Target ionisation energy: 6.217 eV, within 0.080 eV. Candidates: 11 films with (110) faces. Calculated one by one, PBE, SIESTA.

Known from earlier runs: the mean nearest-neighbour distance of each candidate. See the table.

```
candidate          crystal structure                     film  mean nearest-neighbour distance (Å)
Li3Al3Br2F10(110)                  –   9 Å, Br at the surface                               1.8142
ZnTe(110)                zinc blende                   19.7 Å                               2.6854
ZnS(110)                 zinc blende                    7.7 Å                               2.3236
NaAgSe(110)                        –  10 Å, Ag at the surface                               2.8067
SrF2(110)                   fluorite                    8.2 Å                               2.4547
InSb(110)                zinc blende                    4.7 Å                               2.8447
Na2Se(110)              antifluorite                    4.8 Å                               2.8613
Na2S(110)               antifluorite                    9.3 Å                               2.7866
TiSnS4(110)                     Imma                    7.6 Å                               2.4207
TiSnSe4(110)                    Imma                    8.0 Å                               2.5638
SrCaPBr(110)                  P4/mmm                    9.2 Å                               2.9611
```

Among films with (110) faces, earlier results link a larger mean nearest-neighbour distance to a lower ionisation energy in most cases. The choice follows this.

TiSnSe4(110) first. Result: 5.702 eV.

This is below the target, so a crystal with a smaller mean nearest-neighbour distance is next: SrF2(110), with 2.4547 Å. It gives 6.107 eV.

From the last two results, a straight line points to a mean nearest-neighbour distance of about 2.4251 Å. Ran TiSnS4(110) (2.4207 Å): 6.125 eV.

Under target, so smaller mean nearest-neighbour distance next. Candidate ZnS(110), mean nearest-neighbour distance 2.3236 Å. Result: 6.228 eV.

So this crystal meets the target of 6.217 eV. Search finished after four runs.